The search concerns 8 crystals of space group Cm. The aim is to find one with a minimum direct gap of 1.83 eV ± 0.06 eV, calculating the candidates one at a time with PBEsol+D3(BJ) in Quantum ESPRESSO 7.5. The geometries come from an earlier relaxation with PBEsol.

The candidates and their known mean atomic masses are listed here.

```
candidate   mean atomic mass (u)
AlGa2InSe6                    76
Al3InAs3N                     54
Cd2TeSe                      108
AlGaInP3                      51
Ga3InO6                       42
Al4As3P                       45
AlGaInSb3                     96
AlGa2InO6                     38
```

In earlier results for crystals of space group Cm, the mean atomic mass and the minimum direct gap mostly move in opposite directions: a higher mean atomic mass comes with a smaller minimum direct gap. The search uses this. Starting with Cd2TeSe, the result is 0.30 eV. A value below the target calls for a lower mean atomic mass. The choice is Al3InAs3N, whose mean atomic mass is 54 u, and its result is 0.52 eV. Since the value is too low, the search moves to a lower mean atomic mass. AlGa2InO6, with 38 u, gives 2.42 eV. A straight line through the two most recent points reaches the target at a mean atomic mass of roughly 43 u. The nearest candidate left is Ga3InO6, at 42 u, and its result is 1.82 eV. The target was 1.83 eV. This crystal meets it within the tolerance, so the search stops here.